Which of the crystals that contain niobium has the density of states near the Fermi level I was after

Which of 11 crystals that contain niobium has a density of states near the Fermi level of 0.309 states/eV per atom, within 0.040 states/eV per atom? I worked through them one at a time with PBEsol calculations in VASP. The table below lists the mean nearest-neighbour distance of every candidate, as known from earlier calculations.

| candidate | structure | mean nearest-neighbour distance (Å) |
|---|---|---|
| TiNbGe2 | R-3m | 2.57 |
| TaNbRe2 | C2/m | 2.73 |
| Sc2HfNbAg4 | Pmm2 | 2.88 |
| Nb2AsC | P6_3/mmc | 2.32 |
| SrNbO3 | Cmcm | 2.15 |
| HfNb | Cm | 2.82 |
| NbV | P2_1/m | 2.61 |
| NbPt3 | P6_3/mmc | 2.75 |
| NbW2Mo | Pmmm | 2.74 |
| NbVO4 | P-4m2 | 1.96 |
| Nb2MoN3 | P-6m2 | 2.19 |

In earlier results for crystals that contain niobium, the ones with a larger mean nearest-neighbour distance mostly had a higher density of states near the Fermi level, which is what I used here.

1. I started with Nb2MoN3, which gives 0.377 states/eV per atom.
2. With the value too high, the next candidate is SrNbO3, with a smaller mean nearest-neighbour distance (2.15 Å). It yields 0.340 states/eV per atom.

So this is the crystal I was looking for.